At which biaxial strain in the (0001) plane does the mean nearest-neighbour distance of TiSiC2 (P3m1) come to 1.9527 Å, within 0.0020 Å? Calculations with PET-OMat-S, run in UPET, are used to settle this. The available settings are -1.5, 0, +1.5 and +3 %, and runs at any other setting are not possible.

The initial run is made at +3 % and returns 1.9638 Å. The latest result is too high. The next setting is taken from the side indicated by the fact that stretching a crystal usually moves its atoms apart, so the search proceeds to +1.5 %, where the value is 1.9575 Å. A straight line through the last two runs reaches the target at about +0.4 %. The nearest available setting is 0 %, which gives 1.9499 Å. No available setting meets the tolerance. The target of 1.9527 Å lies between the results of the neighbouring settings 0 % and +1.5 %, but both miss it by too much. Of the two, 0 % comes closest with 1.9499 Å, and linear interpolation places the target at roughly +0.6 %.

All of these runs are collected in the following table, in the sequence in which they were carried out.

| strain (%) | mean nearest-neighbour distance (Å) |
|---|---|
| 3 | 1.9638 |
| 1.5 | 1.9575 |
| 0 | 1.9499 |